Exercise: searching crystals of four elements for a wanted density

The task is to find, among 14 crystals of four elements, a crystal whose density is 9.69 g/cm³. A deviation of 0.30 g/cm³ is allowed. The calculations use MACE-MPA-0 in MACE, one crystal after another. The table lists the known mean atomic mass of each candidate.

```
candidate    structure  mean atomic mass (u)
MnZnCd2S4           Cm                  59.2
CaTi2ZnO6       P4/mmm                  29.7
ZrTaAlC          P-3m1                  77.8
FeCuSn2O6           R3                  45.3
LuYSc2O6        P4/mmm                  45.0
CoPt2RuSi4          Pm                  82.8
BaNb2PbO6         P4mm                  62.6
NiPd3Pt2Si3         Pm                  94.7
YScAlN3           C2/m                  33.8
Zr3NbMo2N6          Cm                  53.5
Fe3NiPt3Ir        P2/m                 125.5
TaNbV2C4        P4/mmm                  53.0
Zn4TeSe2O        P-42m                  70.4
Nb4VAlN6          P3m1                  44.5
```

To choose, we look at earlier results for crystals of four elements. There, a higher density mostly goes with a higher mean atomic mass.

We start with Zr3NbMo2N6. The result is 7.68 g/cm³.

Too low. We move to a higher mean atomic mass and choose Zn4TeSe2O (70.4 u). This gives 5.50 g/cm³.

For Zn4TeSe2O the value moved the wrong way. The rule of thumb fails here. The mean atomic mass alone does not decide the result. We continue. We are too low. A crystal with a higher mean atomic mass should help. Fe3NiPt3Ir has 125.5 u and gives 14.98 g/cm³.

A linear estimate from the last two results gives a mean atomic mass of about 94.8 u. Among the crystals left, NiPd3Pt2Si3 is nearest, at 94.7 u. There we get 11.22 g/cm³.

Draw a straight line through the last two points. It meets the target near a mean atomic mass of 82.2 u. The closest remaining candidate is CoPt2RuSi4 (82.8 u). The result is 9.74 g/cm³.

The search ends here, since this crystal is the one we looked for.